Locating a given density among crystals of space group Pnc2

This entry documents a search among 9 crystals of space group Pnc2 for a density of 7.495 g/cm³ (tolerance 0.100 g/cm³), evaluating candidates individually with r2SCAN in the unnamed plane-wave code. For every candidate, the mean atomic mass is available in advance, as shown here.

| candidate | mean atomic mass (u) |
|---|---|
| HfSnO4 | 60 |
| ZrHfO4 | 56 |
| TaAlO4 | 45 |
| NbAlO4 | 31 |
| ScTaO4 | 48 |
| Y4S3O3 | 50 |
| ZrTiO4 | 34 |
| TiVO4 | 27 |
| SnSiO4 | 35 |

The search draws on a tendency seen in earlier results for crystals of space group Pnc2, where those with a higher mean atomic mass mostly also have a higher density.

1. The search starts with ZrTiO4, which gives 4.953 g/cm³.
2. Too low, so the search moves to a higher mean atomic mass. ZrHfO4, with 56 u, gives 7.474 g/cm³.

This crystal is the one that was sought, and the search ends here.